At which biaxial strain in the (001) plane does MgF2 (rutile) attain a density of 3.21 g/cm³, to within 0.01 g/cm³? This was determined from PBEsol calculations performed with VASP. Calculations are available only at the following settings: -3, -2, -1 and 0 %.

The search started at -3 % with a result of 3.29 g/cm³.

It is known that stretching a crystal usually lowers its density. As the value so far was too high, the search moved to -2 %, where the result was 3.25 g/cm³.

Drawing a straight line through the two most recent runs gives an estimate of about -1.0 %. The nearest setting available is -1 %, which yields 3.21 g/cm³.

The result is within the tolerance, so no further runs were required.

The table below summarizes all runs described above, in chronological order.

| strain (%) | density (g/cm³) |
|---|---|
| -3 | 3.29 |
| -2 | 3.25 |
| -1 | 3.21 |